I want to find the share of Al replaced by Ga at which Al2O3 (R-3) has a density of 5.9 g/cm³, within 0.1 g/cm³. For this I use PBE in VASP 6.6.1. Runs are possible at 0, 25, 50, 75 and 100 %, and at no other settings.

The first run, at 50 %, gives 4.8 g/cm³. The result lies below the target, and a second run is needed to find the direction. At 0 % it comes out at 3.7 g/cm³. Since the last step took me further from the target, I go to 100 % on the other side. There I get 5.9 g/cm³. This is near enough to 5.9 g/cm³, and the search is finished.